**Searching among crystals of space group R-3 for a given net spin moment per atom**

The task is to find, among 8 crystals of space group R-3, one whose net spin moment per atom is 0.788 μB within 0.040 μB. Candidates are calculated one by one with PBE, using GPAW.

The table that follows lists the mean nearest-neighbour distance of each candidate, taken from earlier calculations.

```
candidate  mean nearest-neighbour distance (Å)
FeNiO3                                   1.898
TiFeO3                                   1.939
Cr2Se3                                   2.523
Cr2S3                                    2.389
FeCoO3                                   1.918
Fe5CuSe6                                 2.469
Na2NiO6                                  1.695
Cr2Te3                                   2.724
```

Among crystals of space group R-3, a larger mean nearest-neighbour distance has mostly gone together with a larger net spin moment per atom in earlier results, and the search makes use of this. The first candidate is FeNiO3, whose net spin moment per atom comes out at 0.000 μB. Being too low, the value points to a larger mean nearest-neighbour distance. Accordingly, Cr2Se3 (2.523 Å) is calculated next, giving 1.200 μB. Drawing a straight line through the last two points, one expects the target at a mean nearest-neighbour distance of roughly 2.308 Å. The nearest remaining crystal is Cr2S3, with 2.389 Å, which yields 1.200 μB. This is too high, so a crystal with a smaller mean nearest-neighbour distance comes next: TiFeO3, with 1.939 Å. It gives 0.800 μB. With this result inside the tolerance, the search among the crystals stops here.